Finding the biaxial strain in the (001) plane that gives SrCoO3 (cubic perovskite) a chosen mean nearest-neighbour distance

The question is which biaxial strain in the (001) plane brings the mean nearest-neighbour distance of SrCoO3 (cubic perovskite) to 2.0466 Å, within 0.0020 Å. Calculations with rSCAN in VASP answer it. Runs are possible only at -3, -2, -1 and 0 %.

The first run, at 0 %, gives 2.0531 Å. The value so far is too high. It is known that stretching a crystal usually moves its atoms apart. This points to -1 %. The run there gave 2.0425 Å. The search finds no suitable setting. -1 % and 0 % are adjacent, and 2.0466 Å lies between their results. Both miss the tolerance. The best of the two is -1 %, at 2.0425 Å. A linear estimate places the target at about -0.6 %.